Finding a wanted effective electron mass among crystals of space group P3m1

Among 14 crystals of space group P3m1, we look for an effective electron mass of 0.132 mₑ, with a tolerance of 0.010 mₑ. The effective electron mass is calculated with GLLB-SC in GPAW 26.7.0, one crystal after another. Before these calculations, all structures had been relaxed with PBE.

The minimum direct gap of each candidate is known from previous calculations and is given in the table.

\begin{tabular}{lr}
\hline
candidate & minimum direct gap (eV) \\
\hline
MgZn2O3 & 3.07 \\
TiHgN2 & 1.90 \\
Al5GaN6 & 5.23 \\
ZrSi5C6 & 1.56 \\
Pb8Te3Se4S & 1.83 \\
BeCd2TeSe2 & 1.76 \\
HfSi5C6 & 2.26 \\
Mg3HgS4 & 2.52 \\
Zn5Hg3S8 & 1.33 \\
Zn2Cd2SeS3 & 2.15 \\
Zn2TeSe & 0.96 \\
Zn6Te2Se3S & 0.85 \\
YAl4BN6 & 4.27 \\
MgZn2Cd3S6 & 2.78 \\
\hline
\end{tabular}

For crystals of space group P3m1, earlier results suggest that the minimum direct gap and the effective electron mass tend to rise together. That helps in choosing which candidate to try. We start with ZrSi5C6, which gives 0.453 mₑ. The result is above the target. Next is Zn2TeSe, with a smaller minimum direct gap of 0.96 eV, which gives 0.107 mₑ. Too low, so we pick a larger minimum direct gap. For Zn5Hg3S8, with 1.33 eV, we get 0.136 mₑ. This is the crystal we were after, which ends the search after three runs.